**Share of Zn replaced by Mg needed for a given maximum zone-centre vibration frequency in ZnO (rock salt)**

Target for ZnO (rock salt): maximum zone-centre vibration frequency of 453.9 cm⁻¹, tolerance 3.0 cm⁻¹. The setting varied is share of Zn replaced by Mg. Calculations use MACE-MPA-0 in MACE 0.3.16. The available settings are 0, 25, 50, 75 and 100 %, and no others can be run.

The starting run, at 0 %, yields 434.9 cm⁻¹. Run one sat at the edge of the available settings and came out too low. With one side left to search, 50 % is next. Result: 460.5 cm⁻¹. Between 0 % and 50 % the target is crossed, so 25 % is tried: 445.4 cm⁻¹. Result of the search: no setting fits. The neighbours 25 % and 50 % bracket 453.9 cm⁻¹, but both lie outside the tolerance. Closest is 50 % with 460.5 cm⁻¹. A straight line through both results crosses 453.9 cm⁻¹ at roughly 39 %.

For reference, the full sequence of runs is collected in the following table.

| share replaced (%) | max. vibration at Γ (cm⁻¹) |
|---|---|
| 0 | 434.9 |
| 50 | 460.5 |
| 25 | 445.4 |